LiSbSe2 (I4_1/amd): setting the strain normal to the plane by adjusting the biaxial strain in the (100) plane

To find the biaxial strain in the (100) plane at which LiSbSe2 (I4_1/amd) has a strain normal to the plane of -0.156 % (within 0.040 %), I did a series of r2SCAN runs with VASP. We can run at -1.5, -0.75, +0.75 and +1.5 %, but not at anything in between or beyond those.

A first calculation at -1.5 % came out at 0.444 %.

Because a crystal that is stretched in a plane usually gets thinner across it, a value that is too high tells you which side of the range to search. I therefore went to +0.75 % and got -0.171 %.

That falls within the tolerance, so no further runs were needed.